The maximum atomic spin moment across films with (110) faces and the search for a target value

We have 8 films with (110) faces. We want one with a maximum atomic spin moment of 3.84 μB, give or take 0.10 μB. Each candidate is calculated in turn with r2SCAN+rVV10 in the unnamed plane-wave code. Before these calculations, all structures had been relaxed with PBE. For each candidate, earlier calculations provide the density of states near the Fermi level. These values are collected below.

```
candidate	crystal structure	film	DOS within 0.2 eV of the Fermi level (states/eV per atom)
ScTaCo2(110)	P4/mmm	8.7 Å	0.587
Al2CoRh(110)	P4/mmm	6.2 Å	0.355
Co2PdPt(110)	Pmmm	8.7 Å	0.896
MnCo2Ni(110)	Pmm2	8.2 Å	0.794
Co(110)	fcc	3.7 Å	1.098
MnFeNi(110)	I4mm	6.9 Å	0.666
TiZn2Ni2Au(110)	P4mm	8.4 Å	0.577
Fe4Ni(110)	I4/m	13.5 Å	0.760
```

We know something from earlier results. In films with (110) faces, the maximum atomic spin moment is mostly larger when the density of states near the Fermi level is higher. The search uses this. Starting with Al2CoRh(110), we obtain 1.08 μB. We are below the target. We pick a crystal with a higher density of states near the Fermi level. That is MnCo2Ni(110), with 0.794 states/eV per atom, and it gives 3.81 μB. That crystal meets the target of 3.84 μB. The search ends after two runs.